Matching a target ionisation energy within a set of films that contain barium

Calculations with r2SCAN, performed in VASP for one candidate at a time, are used to find which of 12 films that contain barium has an ionisation energy of 1.9 eV to within 0.2 eV. The candidates and their band gap, as known from earlier calculations, are given in the table below.

```
candidate       crystal structure    film  band gap (eV)
Ba2YNbO6(110)               Fm-3m   6.0 Å           2.75
Ba2SnPbO6(100)               I4/m  11.8 Å           0.60
BaMgSi(100)                P4/nmm   4.6 Å           0.49
BaAg2SnS4(010)               I222  10.7 Å           1.61
Ba2Sr2P2O(100)             I4/mmm   9.6 Å           0.94
BaCuO2(001)                  Cmcm   8.0 Å           0.76
BaS(11-20)              NiAs type   8.7 Å           2.57
Ba2S3(110)                 I4_1md   4.2 Å           2.24
BaSrF4(100)                P4/nmm   4.2 Å           6.60
BaBr2(001)                   Pnma  19.7 Å           4.93
BaO2(001)                  I4/mmm  10.1 Å           2.89
BaCSNCl(010)               P2_1/m   9.3 Å           4.51
```

In earlier results for films that contain barium, the crystals with a larger band gap mostly also have a higher ionisation energy. The search makes use of this.

For BaO2(001), the first candidate, the ionisation energy comes out as 4.7 eV.

As the result exceeds the target, the next candidate should have a smaller band gap. Ba2SnPbO6(100), at 0.60 eV, is chosen and yields 6.2 eV.

The value obtained for Ba2SnPbO6(100) runs counter to the rule of thumb and lies further from the target. Other influences besides the band gap are thus at work, and the search goes on. As the result exceeds the target, the next candidate should have a smaller band gap. BaMgSi(100), at 0.49 eV, is chosen and yields 1.9 eV.

This crystal therefore meets the target of 1.9 eV, and the search concludes after three runs.